### Screening crystals of two elements by maximum zone-centre phonon frequency without LO shift: a guide for beginners

This search asks which of 11 crystals of two elements reaches a maximum zone-centre phonon frequency without LO shift of 1947 cm⁻¹, with a tolerance of 70 cm⁻¹. The calculations use vdW-DF3-opt1 in Quantum ESPRESSO 7.5 and treat the candidates one by one. Before we start, it helps to look at what earlier calculations tell us. The following table gives the mean nearest-neighbour distance for each candidate.

\begin{tabular}{lr}
\hline
candidate & mean nearest-neighbour distance (Å) \\
\hline
Pt2Si (antifluorite) & 2.4713 \\
TiS (NiAs type) & 2.4596 \\
GaAs (zinc blende) & 2.4477 \\
WO3 (P4/nmm) & 1.8375 \\
MgC2 (C2/m) & 1.5751 \\
SiTe2 (Ibam) & 2.5494 \\
CaF2 (fluorite) & 2.3451 \\
CaC2 (C2/m) & 1.6859 \\
InN (wurtzite) & 2.1597 \\
TaPd (CsCl type) & 2.7748 \\
BaC2 (C2/m) & 1.8172 \\
\hline
\end{tabular}

A helpful pattern comes from earlier results for crystals of two elements: when the mean nearest-neighbour distance is larger, the maximum zone-centre phonon frequency without LO shift is mostly lower. We use this to decide where to look.

A first calculation for GaAs gives 262 cm⁻¹.

Since the result is too low, the next candidate should have a smaller mean nearest-neighbour distance. CaC2, at 1.6859 Å, gives 1895 cm⁻¹.

So this is the crystal we were looking for, with a result close enough to 1947 cm⁻¹. The search took two runs.